## Which strain along [001] under uniaxial stress brings NbFeCo3Cu3 (P-4m2) to the wanted volume per atom

You wanted to know at which strain along [001] under uniaxial stress NbFeCo3Cu3 (P-4m2) has a volume per atom of 12.023 Å³, to within 0.005 Å³. I ran PET-OMat-S in UPET 0.3.1 at several settings to find out. Runs are possible at -3.6, -2.4, -1.2 and 0 % and at no setting in between.

Starting at 0 %, the calculation gave 12.088 Å³.

With the current value too high, and given that stretching a crystal usually gives it more volume, the sensible next step was −1.2 %. It produced 12.054 Å³.

The last two runs, joined by a straight line, point to roughly −2.3 %. I used −2.4 %, the closest available, and it gave 12.023 Å³.

Since that falls inside the tolerance, no further runs were needed. In total it took three runs.